Target: a volume per atom of 21.639 Å³ ± 0.070 Å³ for GeSn2C (P-4m2). Setting varied: pressure. Method: PBEsol in SIESTA. Runs are available only at 0, 2, 4 and 6 GPa.

The search starts at 0 GPa, where the value is 22.206 Å³.

The last result is too high. Given that pressure lowers the volume per atom, the search continues with 2 GPa. The result there is 21.645 Å³.

This is within the tolerance, and the search ends.